Selecting from films with (110) faces by ionisation energy

Task: among 10 films with (110) faces, identify one whose ionisation energy is 5.70 eV to within 0.10 eV. The ionisation energy is obtained with HSE06@PBE calculations in GPAW 26.7.0, one crystal at a time. The geometries used here come from relaxations with PBE.

From earlier calculations, the band gaps of the candidates are as follows.

| candidate | crystal structure | film | band gap (eV) |
|---|---|---|---|
| Li2O(110) | antifluorite | 11.5 Å | 4.853 |
| CsTlBrCl(110) | P4mm | 10.3 Å | 3.964 |
| CdTe(110) | zinc blende | 14.0 Å | 1.771 |
| AgPS3(110) | C2/m | 11.3 Å | 2.662 |
| ZnTe(110) | – | 9 Å, Te at the surface | 2.526 |
| Na2S(110) | antifluorite | 9.3 Å | 3.187 |
| BaSrO2(110) | P4/mmm | 5.4 Å | 3.003 |
| K3GaP2(110) | C2/c | 21.8 Å | 1.755 |
| ZnBeO2(110) | I-42d | 6.1 Å | 4.354 |
| ZnBeSe2(110) | I-42d | 9.7 Å | 3.363 |

We are guided by earlier results for films with (110) faces: where the band gap is larger, the ionisation energy is mostly higher as well. We begin with AgPS3(110), which gives 6.53 eV. Since the value exceeds the target, we choose a smaller band gap: CdTe(110) (1.771 eV), which gives 5.70 eV. Result: CdTe(110) gives 5.70 eV, which meets the target. Two runs were needed in all.